Search among crystals that contain zinc for a given effective hole mass

Using mBJ in VASP, candidates from 15 crystals that contain zinc are calculated one after another to find an effective hole mass of 0.49 mₑ, within 0.07 mₑ. The crystal structures had been relaxed with PBE before these calculations.

For each candidate, the minimum direct gap is already known from earlier calculations:

| candidate | minimum direct gap (eV) |
|---|---|
| RbZn2BO3F2 (R32) | 6.81 |
| ZnCO3 (R-3c) | 6.74 |
| ZnIn6SiN8 (P3m1) | 0.69 |
| ZnCd2Te3 (Cm) | 1.72 |
| Zn5Te3Se2 (I-4m2) | 2.17 |
| Zn2Pb2TeSe3 (Fmm2) | 1.39 |
| Zn5Cd2O7 (R3m) | 1.63 |
| ZnCdTe2 (P3m1) | 1.81 |
| Mg2ZnCdS4 (I-42m) | 3.75 |
| Zn6CdO7 (Imm2) | 2.15 |
| MgZn6O7 (Imm2) | 2.71 |
| ZnHgTeSe (P3m1) | 0.66 |
| Mg2Zn5O7 (R3m) | 2.88 |
| MgZnSe2 (P3m1) | 2.99 |
| Mg3Zn4CdS8 (Pm) | 3.73 |

For crystals that contain zinc, earlier results point to a link: a larger minimum direct gap usually comes with a larger effective hole mass. The search uses this as a guide. For Mg2Zn5O7, the first candidate, the effective hole mass comes out as 1.40 mₑ. With the result too high, ZnHgTeSe is chosen for its smaller minimum direct gap of 0.66 eV. It yields 0.23 mₑ. The last two results, joined by a straight line, point to a minimum direct gap near 1.15 eV. Next is Zn2Pb2TeSe3, whose minimum direct gap of 1.39 eV is closest, and it gives 0.87 mₑ. Drawing a straight line through the two latest results gives a minimum direct gap of about 0.96 eV. Among the remaining crystals, ZnIn6SiN8 (0.69 eV) is nearest, with a result of 0.41 mₑ. Here the screening comes to an end with no hit. The rule behind the search, together with the results so far, calls for a minimum direct gap between 0.69 eV and 1.39 eV, and the list of untried candidates holds none in that range. With 0.41 mₑ, the value for ZnIn6SiN8 was the closest.